Among 13 crystals of space group P-3m1, we look for one with an elastic constant C12 of 42.05 GPa within 6.00 GPa, calculating candidates one at a time with PET-OMat-S in UPET. Earlier calculations give the following values of mean nearest-neighbour distance for the candidates.

```
candidate   mean nearest-neighbour distance (Å)
TiNb2N3                                   2.174
PdPtTe4                                   2.724
Nb2AlAsS4                                 2.458
Mn2NiO3                                   2.195
Ni2CuAuSn2                                2.640
TiCrSe2                                   2.609
LaAl2N3                                   2.190
YTi2Si2                                   2.630
Mg3Te2Se                                  2.894
ZrHfMoN3                                  2.221
Hf2VO6                                    2.127
TiCrWN3                                   2.092
Al2CuRu3                                  2.570
```

Previous results for crystals of space group P-3m1 link a larger mean nearest-neighbour distance mostly to a lower elastic constant C12, and the choice is based on this.

We start with Ni2CuAuSn2, whose elastic constant C12 comes out as 118.75 GPa. Since the result is too high, we turn to a larger mean nearest-neighbour distance and take Mg3Te2Se (2.894 Å). It gives 27.85 GPa. A smaller mean nearest-neighbour distance should raise the result, so PdPtTe4 (2.724 Å) is calculated next, giving 44.11 GPa. This is the crystal sought, and the search ends.